One at a time, 13 crystals that contain yttrium are calculated with SevenNet-l3i5 in SevenNet until one has a Debye temperature of 641 K, within 10 K.

Each candidate comes with a known mean atomic mass, listed below.

```
candidate,structure,mean atomic mass (u)
YAl3O6,C2/m,26.58
Y4ZrHf3O14,R-3m,54.83
LuYAl2O6,P2_1/c,41.38
LaYNb2O8,P2,45.13
YNbO4,P2/c,40.97
Y6ScAlN8,C2/m,44.84
YScAl4,Pmma,40.30
YAgF4,R-3m,45.46
LaYFe2O6,P-3m1,43.55
GdY2Fe9,R3m,69.81
Y2ScInN4,R-3m,49.20
LaYTa2O8,C2,59.81
Rb2LuYMg8Sb8,C2/m,80.17
```

Among crystals that contain yttrium, a higher mean atomic mass mostly goes with lower values of Debye temperature, according to earlier results. The search uses this.

First comes Rb2LuYMg8Sb8, which gives 212 K. The value is too low, so YAl3O6 is tried next for its lower mean atomic mass of 26.58 u. It gives 640 K. This crystal is the one looked for, found after two runs.